**Setting the lattice parameter c of AgGaS2 (I-42d) by varying the share of Ga replaced by In**

Calculations with HSE06 in the unnamed plane-wave code are used to find the share of Ga replaced by In at which the lattice parameter c of AgGaS2 (I-42d) equals 10.68 Å within 0.01 Å. Runs are restricted to 0, 6.25, 10 and 25 %, and the search is confined to these settings.

Starting at 0 %, the result is 10.46 Å. The opening run, at the extreme setting, gave a value below the target. That leaves settings on a single side, and 10 % came next, with a result of 10.55 Å. The last two runs, joined by a straight line, point to about 24.4 %. At 25 %, the nearest available setting, the result is 10.68 Å. That result is within the tolerance, and the search stops after three runs.